# Which of the crystals that contain molybdenum has the wanted Young's modulus?

Using PET-OMAD-S calculations in UPET, one crystal at a time, we look among 11 crystals that contain molybdenum for a Young's modulus of 184 GPa, within 9 GPa. For each candidate, the volume per atom has been calculated before, and we gather these values in the table below.

| candidate | volume per atom (Å³) |
|---|---|
| Hf2Ru3MoSi3 (Amm2) | 14.75 |
| WMo3 (Fm-3m) | 15.43 |
| TaMoN (P4/nmm) | 12.12 |
| Ta2VMoC4 (R-3m) | 10.22 |
| GaMo6Bi (Pm-3) | 15.90 |
| MoSi2 (I4/mmm) | 13.28 |
| Nb2WMo2 (R-3m) | 16.22 |
| Ti2MoN3 (P-3m1) | 9.46 |
| MoSnO4F2 (Pmmm) | 15.14 |
| TiNbMo2 (Heusler) | 15.80 |
| TaWMo3N5 (P3m1) | 10.10 |

For crystals that contain molybdenum, earlier results indicate that volume per atom and Young's modulus mostly run against each other. A larger volume per atom tends to mean a smaller value of Young's modulus, and we let this steer the search. The first candidate is TiNbMo2, and its Young's modulus comes out as 99 GPa. Since the result is too low, we choose MoSi2, whose volume per atom of 13.28 Å³ is smaller. The calculation gives 377 GPa. The straight line through the two latest results meets the target at a volume per atom of about 15.03 Å³. Among the remaining crystals MoSnO4F2, with 15.14 Å³, is closest, and its result is 179 GPa. With this result the search ends, since the crystal matches the target of 184 GPa.